**Tuning the strain normal to the plane of LiMg14SbO16 (P4/mmm) by biaxial strain in the (110) plane**

This search looks for the biaxial strain in the (110) plane that gives LiMg14SbO16 (P4/mmm) a strain normal to the plane of -0.69 %, with a tolerance of 0.07 %. All runs use PET-OMAD-S in UPET. The available settings are limited to -1.5, -0.75, +0.75 and +1.5 %.

The search starts at -1.5 %, which gives 0.76 %. It is known that a crystal that is stretched in a plane usually gets thinner across it. The value so far being too high, +0.75 % was chosen next and gave -0.36 %. A linear estimate points to roughly +1.41 %, so the next run is at the nearest setting, +1.5 %. It gives -0.71 %. The value is close enough to the target, so no further run is needed. The search took three runs.